## Searching crystals of space group Cm for a target band gap

Which of these 10 crystals of space group Cm reaches a band gap of 0.7 eV, to within 0.1 eV? To find out, we run r2SCAN+rVV10 calculations in VASP 6.6.1, one crystal after another. The geometries going into these calculations come from a prior relaxation with PBEsol.

The following table gives the mean atomic mass of each candidate, known before the search starts.

```
candidate      mean atomic mass (u)
MgZn2O3                       33.84
Cd4Te3Se                     113.93
Al2GaIn3As3N3                 61.24
Si7Ge5                        46.65
Al3Ga2InP6                    43.42
Al3Ga2InSb6                   88.81
BaSrTi2O6                     41.67
Mn2TeS                        67.38
Ge3TeSeS                      76.09
NiPdPt6Si8                    97.52
```

The search draws on a trend seen in earlier results for crystals of space group Cm: a higher mean atomic mass mostly comes with a smaller band gap.

1. We start with NiPdPt6Si8, which gives 0.0 eV.
2. The result is below the target. Next is Ge3TeSeS, whose mean atomic mass is lower at 76.09 u, and it comes out at 0.4 eV.
3. From the last two results, a linear estimate gives a mean atomic mass of about 60.02 u. Al2GaIn3As3N3, at 61.24 u, is the closest remaining candidate, and the calculation gives 0.0 eV.
4. With Al2GaIn3As3N3, the result moved away from the target. The mean atomic mass is a useful guide here, but not a complete one. Since we fell short, the next choice is BaSrTi2O6, with a lower mean atomic mass of 41.67 u. Its result is 2.5 eV.
5. Going by a straight line through the last two points, the target should sit at a mean atomic mass of about 55.76 u. The best match still available is Si7Ge5, with 46.65 u. Its result is 0.7 eV.

The result lies within the tolerance, which makes this crystal the answer.